The question here is at which pressure the mean nearest-neighbour distance of Ag (fcc) reaches 2.8418 Å, within 0.0030 Å, and calculations with PBEsol in VASP are used to answer it. It should be kept in mind that the available settings are restricted to 0, 3, 6 and 9 GPa, and no calculation can be performed between or beyond them.

A first calculation at 0 GPa yields 2.8645 Å.

It is known that pressure usually brings the atoms closer together. With the current value too high, this fixes the side on which the search must continue, and the run with 3 GPa returned 2.8420 Å.

This lies within the tolerance, and the search ends here.